The question is which of 10 crystals of space group P4/mmm has a Young's modulus of 210.8 GPa, within 8.0 GPa. We calculate the Young's modulus one candidate at a time, with SevenNet-0 in SevenNet 0.13.0.

From earlier calculations we already know the formation energy of every candidate. They are collected here.

```
candidate  formation energy (eV/atom)
BaSrPb2O6                      -1.686
SrCa6Ge                        -0.116
NaLaHf2O6                      -3.290
HfTiAsC                        -0.399
Al2CoRu                        -0.675
Ca2TiNbO6                      -2.894
NaCaO2                         -1.871
SrCa6Pb                        -0.154
SrCa6Sn                        -0.185
BaSrRu2O6                      -1.763
```

In earlier results for crystals of space group P4/mmm, the formation energy and the Young's modulus mostly move in opposite directions: a higher formation energy tends to come with a lower Young's modulus. This informs which candidate we take.

1. Our first choice is Al2CoRu. The result is 152.7 GPa.
2. The result falls short of the target. Next comes BaSrPb2O6, with a lower formation energy of -1.686 eV/atom, and it gives 110.6 GPa.
3. With BaSrPb2O6, the value went the wrong way despite the rule of thumb. Evidently the formation energy is not the only factor, and the search goes on. Since the value is too low, we pick a candidate with a lower formation energy. That is NaLaHf2O6, at -3.290 eV/atom, which yields 206.2 GPa.

The search is complete after three runs, since this crystal meets the requirement.